The task is to find, among 13 crystals of space group C2/c, a crystal with a band gap of 2.0 eV, within 0.2 eV. We calculate the band gap for one candidate after another, with HSE06@PBE in GPAW. We take the crystal structures as relaxed earlier with PBEsol. Below, the candidates are listed with their mean atomic mass, which we know beforehand.

| candidate | mean atomic mass (u) |
|---|---|
| Na3ClF2 | 24 |
| MgSe2O5 | 33 |
| Mg2Te3O8 | 43 |
| CaC2 | 21 |
| SiGeO4 | 27 |
| ZnGeO3 | 37 |
| SiGe | 50 |
| RbSbO2 | 60 |
| LaB3O6 | 27 |
| Sn2TeO5 | 56 |
| LiAlSi2O6 | 19 |
| Ag2GeO2 | 64 |
| CaZnSi2O6 | 26 |

To choose among the candidates, we use a trend seen in earlier results for crystals of space group C2/c: those with a higher mean atomic mass mostly show a smaller band gap. For LaB3O6, the first crystal we calculate, the band gap is 8.0 eV. This is too high, so we turn to a crystal with a higher mean atomic mass: Ag2GeO2, whose mean atomic mass is 64 u. It gives 2.0 eV. This is close enough to the target, so we have found the crystal in question.